The aim was to find, among 12 crystals that contain magnesium, a crystal whose band gap equals 1.4 eV to within 0.1 eV. Each candidate was calculated in turn using PBE in VASP. Prior calculations have established the formation energy of all the candidates, and we summarise them as follows.

| candidate | structure | formation energy (eV/atom) |
|---|---|---|
| BaSr2MgGe2O8 | P-3m1 | -2.47 |
| Mg3Cd3Se5S | P3m1 | -0.94 |
| MgSnAs2 | I-42d | -0.31 |
| MgCu2SnTe4 | I-4 | -0.31 |
| MgTiO3 | R-3 | -2.98 |
| MgZn3O4 | Pmn2_1 | -1.75 |
| Mg3ZrSn2O9 | P-3m1 | -1.92 |
| MgN2 | I4/mmm | 0.25 |
| Mg2Cd3O5 | C2/m | -1.63 |
| MgZn2S3 | P3m1 | -1.00 |
| LiMgOs2O6 | R32 | -1.41 |
| Mg4TeSeS2 | Pm | -1.22 |

For crystals that contain magnesium, previous calculations indicate that those with a higher formation energy mostly have a smaller band gap, and the next candidate was chosen on this basis. The first candidate, MgTiO3, gave a band gap of 3.6 eV. Since the value was too high, LiMgOs2O6 was calculated next, its formation energy of -1.41 eV/atom being higher. The result was 0.0 eV. Joining the last two results by a straight line gives a formation energy of approximately -2.02 eV/atom for the target. The candidate nearest to this, Mg3ZrSn2O9 (-1.92 eV/atom), returned 1.4 eV. This crystal thus satisfies the target of 1.4 eV and concludes the search.